Reaching a target volume per atom in Au4NF (P-43m) by varying the pressure

Which pressure gives Au4NF (P-43m) a volume per atom of 17.530 Å³, within 0.090 Å³? We find out by calculation with PW91 in SIESTA 5.4.2. Only the settings 0, 2.5, 5 and 10 GPa are open to us.

The starting point is 0 GPa. There the value is 19.266 Å³. So far the value is too high. We know that pressure lowers the volume per atom. The search therefore moves to 5 GPa. The result is 18.236 Å³. A linear estimate from the last two runs points to about 8.4 GPa. The closest setting we can use is 10 GPa. The result there is 17.474 Å³. The target was 17.530 Å³. This result lies within the tolerance, so we stop after three runs.